For CdPbSe2 (P4mm), we search for the pressure at which the lattice parameter c equals 3.90 Å within 0.01 Å. All runs use r2SCAN+rVV10 in VASP. Only 0, 1, 2 and 4 GPa are available as settings for the runs.

A first run at 0 GPa returns 3.99 Å. The current result is too high. We use the fact that pressure usually shortens the lattice parameters and choose 2 GPa as the next setting. This run gives 3.83 Å. Through the last two results, a straight line hits the target near 1.1 GPa. At 1 GPa, the nearest setting we can use, we get 3.90 Å. That is close enough to the target 3.90 Å, and the search ends. It takes three runs in total.